The question addressed here is what biaxial strain in the (001) plane gives MoGe (P2_13) a density of 9.272 g/cm³, allowing a deviation of 0.020 g/cm³. It is answered by calculations with PBEsol in GPAW 26.7.0. Only the following settings can be computed: -1, 0, +1 and +2 %.

The first run, at -1 %, gives 9.394 g/cm³. The result up to this point is too high. Given that stretching a crystal usually lowers its density, the setting +1 % is taken next, and it gives 9.146 g/cm³. A straight line through the last two runs reaches the target at about 0.0 %. The nearest available setting, 0 %, gives 9.270 g/cm³. The tolerance is satisfied with this run, which concludes the search after three runs.